Screening crystals that contain aluminium for a target band gap

This search targets a band gap of 0.8 eV, within 0.2 eV, among 14 crystals that contain aluminium. Each candidate is calculated separately with r2SCAN in the unnamed plane-wave code.

Earlier calculations give the formation energy of each candidate:

```
candidate,structure,formation energy (eV/atom)
Al2CuAsS2,I-4m2,-0.83
Al7Ir,Cmmm,-0.26
AlBPN,P3m1,-0.87
Cs2AlCuCl6,Fm-3m,-1.75
LuYAl2O6,Pmma,-3.59
Sc2Al3Pd3,P-4m2,-0.69
Al2GaAg3O6,C2/m,-1.93
AlGa3Sb4,P-4m2,-0.24
ScAlSb2O6,R3m,-2.39
AlIn5As3N3,P3m1,-0.08
Li2Al2SeS3,C2,-1.43
Al2Te5,I4/m,-0.40
Al3Ga2InN6,Pm,-0.99
Al2Ga3InP6,Cm,-0.36
```

The choice of the next candidate follows a trend seen in earlier results for crystals that contain aluminium: a higher formation energy mostly accompanies a smaller band gap. For Al2Te5, the first candidate, the band gap comes out as 1.5 eV. Too high: the next candidate needs a higher formation energy. AlIn5As3N3, at −0.08 eV/atom, yields 0.0 eV. The value is too low. Next comes Al2Ga3InP6, with a lower formation energy of −0.36 eV/atom, giving 0.9 eV. This crystal meets the target of 0.8 eV within the tolerance, so the search stops here.